## Searching crystals of two elements for a given density

The runs below search 17 crystals of two elements for one whose density is 2.78 g/cm³, allowing 0.50 g/cm³ either way. Each run covers one candidate and uses BLYP+D3(BJ) in VASP.

For every candidate, the mean atomic mass is already known. It is given in the following table.

```
candidate,structure,mean atomic mass (u)
HfC,rock salt,95.3
MgB2,P6/mmm,15.3
TiTe2,CdI2 type,101.0
ZnSe,P4/nmm,72.2
CaO,rock salt,28.0
Ta2C,CdI2 type,124.6
FePt,P4/mmm,125.5
CdTe,zinc blende,120.0
HgTe,I-4m2,164.1
GaP,zinc blende,50.3
MgO,rock salt,20.2
MgS,rock salt,28.2
VO2,rutile,27.6
SbAs,R3m,98.3
TaSi2,P6_422,79.0
BiTe,R-3m,168.3
TlF,I4/mmm,111.7
```

The choice of candidates is guided by earlier results for crystals of two elements. In these, a higher mean atomic mass has mostly come with a higher density.

The search starts with VO2, whose density turns out to be 4.65 g/cm³. The last result is too high, so a crystal with a lower mean atomic mass is next: MgB2, whose mean atomic mass is 15.3 u. It gives 2.81 g/cm³. It matches the target of 2.78 g/cm³, so the search ends here.